Exercise: find the strain along [0001] under uniaxial stress for which the mean nearest-neighbour distance of NiIrSi4 (R-3m) equals 2.369 Å to within 0.001 Å. We use PBEsol, as implemented in VASP. The allowed settings are -0.8, 0, +0.8 and +1.6 %, and no others.

A first calculation at -0.8 % yields 2.359 Å. Physics helps here: stretching a crystal usually moves its atoms apart. The current value is too low. So we move to +0.8 %. Its result is 2.367 Å. The last step went the right way, but not far enough. We continue to +1.6 %. This gives 2.370 Å. The tolerance is met. The search took three runs. For exactly 2.369 Å, interpolation between the runs suggests about +1.333 %.